A search through crystals that contain selenium for a given static permittivity

Among 10 crystals that contain selenium, the search looks for one whose static permittivity comes to 9.9, give or take 0.2, calculating candidates one by one with PBE+D3(BJ) in the unnamed plane-wave code. For every candidate, the band gap is known from previous calculations, as the following table shows.

```
candidate         band gap (eV)
SiSeS (P3m1)              0.598
W4SeS7 (R3m)              0.901
MoSe2 (P6_3/mmc)          0.737
WMoSe4 (P-6m2)            0.787
WMo3Se3S5 (Pm)            0.741
SeS2 (C2)                 1.368
WSe2 (P6_3/mmc)           0.869
WSeS (P6_3mc)             0.811
WTeSe (P6_3mc)            0.700
MoTeSe (R3m)              0.567
```

Earlier results for crystals that contain selenium offer a useful guide: among them, a larger band gap mostly goes with a lower static permittivity. That pattern shapes the choice of which candidate to try.

To start with, MoTeSe is calculated and gives 17.9. That is too high, so the next candidate should have a larger band gap: SeS2, with 1.368 eV. It gives 9.9. This is within the tolerance of the target value, so this crystal is the answer.